**Crystals that contain carbon: screening for a given shear modulus**

Among 8 crystals that contain carbon, I wanted one with a shear modulus of 44.9 GPa, to within 2.0 GPa. The shear modulus was calculated with PET-MAD-S 1.6 in UPET 0.3.1 for one candidate at a time. For each candidate, the formation energy from earlier calculations is as follows.

```
candidate,formation energy (eV/atom)
TaMoSiC (R3m),-0.2992
TiWCN (Cm),-0.7680
TaNbC2 (P3m1),-0.7167
Hf2NbC2N (I4mm),-1.2800
TaNb2C3 (P-3m1),-0.7096
NbSi3Ge2C2 (P3m1),0.3011
Zr3Hf3C5N (P31m),-1.0603
Si5GeSnC5 (Cm),0.2016
```

Among crystals that contain carbon, a higher formation energy has mostly gone with a lower shear modulus in earlier results, so I let that guide which candidate to try.

The search starts at TiWCN, whose shear modulus is 128.2 GPa.

To bring the value down I chose NbSi3Ge2C2, with a higher formation energy (0.3011 eV/atom). It gives 45.4 GPa.

This is the crystal I was looking for, so the search ends here.